## Pressure needed for the target volume per atom of BiO2 (P4_2/mnm)

At which pressure does the volume per atom of BiO2 (P4_2/mnm) come to 14.99 Å³, within 0.04 Å³? We answer this with r2SCAN calculations in VASP. Only the settings 0, 2, 4 and 8 GPa are available for runs.

At 0 GPa, the first run gives 15.41 Å³. It is known that pressure lowers the volume per atom. With the value too high, the next setting is 2 GPa, and it gives 15.19 Å³. A linear estimate from the last two runs puts the target near 3.8 GPa. We run at 4 GPa, the closest available setting, and get 14.99 Å³. That lies within tolerance of the target of 14.99 Å³. The search ends after three runs.